Calculations with r2SCAN in VASP are used to locate the biaxial strain in the (100) plane at which the band gap of WTeO6 (Cmmm) equals 1.820 eV to within 0.030 eV. Runs are available only at -1.6, -0.8, 0, +0.8 and +1.6 %.

We begin at 0 % and obtain 1.696 eV. This is too low, and one run does not show which way to go, so a second run is made at -1.6 %. It gives 1.940 eV. The last two results, joined by a straight line, point to about -0.81 %. We run the nearest available setting, -0.8 %, and obtain 1.823 eV. This is within the tolerance, and the search ends.